The aim is a band gap of 2.63 eV (within 0.10 eV) among 11 crystals of three elements. PBE+D3 calculations in Quantum ESPRESSO treat one candidate at a time. Geometry relaxation had been carried out with PBE before these calculations.

The table below lists the known mean atomic mass of every candidate.

```
candidate,mean atomic mass (u)
GeSnO4 (I-4),42.56
Na2SeO (P-6m2),35.24
Zn2SeS (P-4m2),60.45
Al6GaAs7 (R3m),54.00
Al6GaSb7 (R3m),77.42
SiGe5N8 (I-4),35.95
GaAlN2 (P-4m2),31.18
ZnSiN2 (Pna2_1),30.37
Zn4CdS5 (I-4m2),53.42
GaIn2N3 (Cmc2_1),56.90
MgZnO2 (P-4m2),30.42
```

Within crystals of three elements, previous results link a higher mean atomic mass mostly to a smaller band gap. The next candidate is chosen with this in mind.

1. The calculation for Zn2SeS comes first and returns 1.48 eV.
2. Next is GeSnO4, whose mean atomic mass of 42.56 u is lower. Its result is 2.72 eV.

Matching the target of 2.63 eV, this crystal is the one sought, found after two runs.